This search looks for the pressure that brings the lattice parameter b of TiCo2Mo2Si3 (Cmcm) to 9.7844 Å within 0.0060 Å, using the unnamed code with r2SCAN+rVV10. The set of settings that can be run is fixed to 0, 2, 4 and 6 GPa.

The first run, at 0 GPa, gives 9.8590 Å. The current result is too high. It is known that pressure usually shortens the lattice parameters, so the search continues with 4 GPa. This gives 9.7968 Å.

The direction is right and the step was too short. Going on to 6 GPa, we get 9.7651 Å. Between 4 GPa and 6 GPa, two adjacent settings, the result crosses 9.7844 Å, but neither lands within the tolerance. The nearest result is 9.7968 Å, from 4 GPa. Interpolating linearly between them gives an estimate of about 4.8 GPa.